## Finding the shear strain between [100] and [001] that gives WMo5N6 (C2/m) the wanted mean nearest-neighbour distance

Calculations with VASP at the PBE level are employed to determine the shear strain between [100] and [001] at which the mean nearest-neighbour distance of WMo5N6 (C2/m) equals 2.1675 Å within 0.0010 Å. Only the settings 0, +1.12, +2.25 and +3.38 % are accessible to the calculations, which restricts the comparison to these points.

The first run, at +2.25 %, gives 2.1580 Å.

The first value undershoots, and to learn which way to proceed a run at +1.12 % is added, which gives 2.1674 Å.

This lies within the tolerance, and the search ended there.